# Finding the pressure at which ScTaO4 (Cmc2_1) reaches a given volume per atom

Consider ScTaO4 (Cmc2_1). Calculations with r2SCAN in VASP are used to find the pressure at which its volume per atom equals 11.8 Å³, to within 0.1 Å³. Runs are available only at 0, 5, 10 and 15 GPa, and no intermediate settings may be used.

A first calculation at 15 GPa yields 11.4 Å³. At this stage the value is too low. It is known that pressure lowers the volume per atom, and so the setting 5 GPa should bring the value closer to the target. The run gives 12.2 Å³. The straight line through the two latest runs meets the target at about 10.0 GPa. Taking the nearest available setting, 10 GPa, we find 11.8 Å³. The result lies within the tolerance, and the search for 11.8 Å³ is complete after three runs.